Using r2SCAN in the unnamed plane-wave code, we search for the pressure at which the lattice parameter c of Ba2ScCu3O7 (Pmmm) equals 11.36 Å within 0.02 Å. Runs are possible only at 0, 2, 4 and 8 GPa.

Run 1 at 8 GPa gives 11.19 Å. So far the result is too low, and pressure usually shortens the lattice parameters. The search therefore moves to 4 GPa, giving 11.36 Å. This is within tolerance of the target, so the search ends.